## Picking out one of the crystals of three elements with a given minimum direct gap

We have 14 crystals of three elements and want the one whose minimum direct gap is 1.614 eV, within 0.300 eV. Each candidate gets its own HSE06+D3(BJ) calculation in VASP, one after another. The crystal structures were relaxed beforehand with PBEsol, and these calculations start from those structures. For every candidate the mean atomic mass is already known, and here it is:

```
candidate	structure	mean atomic mass (u)
Al2Ga3Sb5	Imm2	87.19
SrCaH4	Pmc2_1	21.96
Mg3ZnO4	R-3m	25.29
BAsO4	I-4	24.95
LiSbTe2	R-3m	95.97
Sn2Se3S	C2	84.40
Hg3SeS2	I-4m2	124.14
In2CS	R3m	68.43
CuBiO2	Pnma	76.13
Zn3SeS2	I-4m2	56.54
GeSnN2	Ima2	54.84
BeSO4	I-4	17.51
HgCdTe2	P3m1	142.05
AlIn2N3	P-3m1	49.77
```

What guides the choice is a trend in earlier results for crystals of three elements: where the mean atomic mass is higher, the minimum direct gap is mostly smaller.

1. We start with Mg3ZnO4, and its minimum direct gap comes out as 5.176 eV.
2. The result is too high, so a crystal with a higher mean atomic mass comes next: CuBiO2, with a mean atomic mass of 76.13 u. It gives 1.616 eV.

So the search stops here, since this crystal is the one we were after, found after two runs.